The task is to pick, from 11 crystals of three elements, a crystal whose minimum direct gap is 0.72 eV, give or take 0.10 eV. Each candidate is calculated in turn with PBEsol, using GPAW. For each candidate, the mean atomic mass is already available. The table below lists it.

| candidate | mean atomic mass (u) |
|---|---|
| HfGe5N8 (I-4) | 46.69 |
| ZnCd4Te5 (Cm) | 115.30 |
| Na6ZnS4 (P6_3mc) | 30.14 |
| LaAlO3 (cubic perovskite) | 42.78 |
| Rb5Br2Cl3 (Immm) | 69.35 |
| Al3InAs4 (I-42m) | 61.93 |
| Ga2TeSe2 (P1) | 85.00 |
| SiGe3C4 (P-43m) | 36.75 |
| FeSbS (P2_1/c) | 69.89 |
| WMoO6 (Amm2) | 46.97 |
| Hf2GeO6 (C222) | 58.40 |

Let us use what is already known about crystals of three elements. For these crystals, earlier results show that a higher mean atomic mass mostly comes with a smaller minimum direct gap, and this helps us decide which candidate to try.

The first candidate is Al3InAs4. Its minimum direct gap comes out as 1.29 eV. The result is above the target. Moving to a higher mean atomic mass leads to FeSbS, whose mean atomic mass is 69.89 u. The calculation gives 0.69 eV. We can stop here: this crystal meets the target of 0.72 eV.